The aim is to find, among 11 crystals that contain carbon, one with a volume per atom of 14.9 Å³ (tolerance 0.4 Å³). Candidates are calculated one by one using r2SCAN+rVV10 in VASP. The mean atomic mass of each candidate is already known and is listed below.

```
candidate,mean atomic mass (u)
SiSn2C (P-6m2),69.38
Si7GeC8 (P3m1),22.83
Si5Ge2C5 (P3m1),28.81
SiGe8C7 (P3m1),43.33
SiC (rock salt),20.05
ZrTiC2 (C2/m),40.78
Si4Ge4Sn3C3 (R3m),56.79
Ge5SnC2 (P3m1),63.24
NbVBC (R3m),41.67
TiTaNb2C2 (P3m1),73.11
Si3SnPbC3 (P3m1),55.77
```

Among crystals that contain carbon, a higher mean atomic mass has mostly gone with a larger volume per atom in earlier results. The search used this as a guide.

NbVBC is calculated first and gives 10.5 Å³. To bring the value up, a candidate with a higher mean atomic mass is needed. Si4Ge4Sn3C3, whose mean atomic mass is 56.79 u, gives 18.3 Å³. Draw a straight line through the last two results. It reaches the target near a mean atomic mass of 50.20 u. The closest remaining candidate is Si3SnPbC3 (55.77 u), and it gives 15.1 Å³. This crystal is therefore the one sought, and the search ends here.